We search 9 point defects in crystals that contain zirconium for one with a change in volume per atom of -1.791 % to within 0.100 %. Candidates are calculated one after another using r2SCAN+D3(BJ) in VASP 6.6.1. The table below lists the distance to the site's neighbours of the candidates, as obtained in earlier calculations.

```
candidate    crystal structure                      defect  mean distance to neighbours (Å)
ZrSnSeS3                  P3m1  Sb-doped, cell of 24 atoms                            2.899
ZrO2                 CdI2 type                     8.33% N                            2.187
ZrHf2Se2S4                C2/m                      25% As                            2.668
ZrHfTeS3                  P3m1  Nb-doped, cell of 24 atoms                            2.521
ZrHf3Te4Se4               P3m1  Sb-doped, cell of 36 atoms                            2.885
Zr3Se4S2                 P-3m1  As-doped, cell of 36 atoms                            2.659
ZrHfSeS3                  P3m1  Te-doped, cell of 24 atoms                            2.874
ZrHf3Se8                  P2/m   P-doped, cell of 24 atoms                            2.525
ZrSeS                   P6_3mc  Sb-doped, cell of 24 atoms                            2.856
```

The choice of the next candidate follows a tendency seen in earlier results for point defects in crystals that contain zirconium, where a larger distance to the site's neighbours mostly goes with a larger change in volume per atom.

We start with As-doped Zr3Se4S2, which gives -0.499 %. With the result above the target, we continue with Nb-doped ZrHfTeS3, whose distance to the site's neighbours is smaller at 2.521 Å. It gives -1.842 %. This value agrees with the target of -1.791 % within the tolerance, so this crystal is the one looked for.